## Finding the right pressure for the transverse speed of sound of AlRu (CsCl type)

We looked for the pressure that brings the transverse speed of sound of AlRu (CsCl type) to 3.950 km/s, with a tolerance of 0.020 km/s, using PBEsol in VASP. The runs were limited to 0, 3, 6 and 12 GPa, so no other settings were available to us.

The first run, at 12 GPa, gives 4.001 km/s.

The value from the first run, at the extreme setting, was too high. With only one direction left to go, we moved on to 3 GPa. This run gave 3.854 km/s.

A straight line through the last two runs reaches the target at about 8.9 GPa. The nearest setting we can use is 6 GPa, and it gives 3.905 km/s.

The target of 3.950 km/s lies between the results for 6 GPa and 12 GPa, which are neighbouring settings, but neither result is within the tolerance. The closest one is 6 GPa with 3.905 km/s. A straight line between the two results would reach the target at about 8.8 GPa.